### Screening crystals of space group Cm by volume per atom

Goal: a volume per atom of 21.83 Å³, to within 1.00 Å³. The candidates are 17 crystals of space group Cm. PBE calculations in VASP are run for one at a time.

Each candidate comes with a known mean atomic mass:

| candidate | mean atomic mass (u) |
|---|---|
| YScAl8In2N12 | 31.14 |
| Cs2LiSbIBr5 | 92.09 |
| AlGa3B2P6 | 36.97 |
| Sc2Sn2Te5 | 107.26 |
| AlCoNi | 48.20 |
| AlGa3As2P2 | 55.99 |
| AlB5P6 | 22.24 |
| Mg3Zn3Se5S | 58.00 |
| Mg6Te5S | 67.99 |
| AlInB6Sb4P4 | 51.10 |
| Hf2Ta3MoC6 | 88.99 |
| Cs3K9Zn2Se8 | 68.78 |
| Al2Ga2As2PN | 48.53 |
| Al4SbAsP2 | 45.82 |
| Al3Ga3As2N4 | 41.33 |
| InP2N3 | 36.46 |
| Si2SnC5 | 29.37 |

Among crystals of space group Cm, a higher mean atomic mass mostly goes with a larger volume per atom. Earlier results show this. We use it to pick the next candidate.

1. First up: InP2N3, with a volume per atom of 14.83 Å³.
2. That is too low. So a crystal with a higher mean atomic mass comes next: AlGa3As2P2, whose mean atomic mass is 55.99 u. It gives 22.23 Å³.

The result matches 21.83 Å³ within the tolerance. The search among the crystals stops here.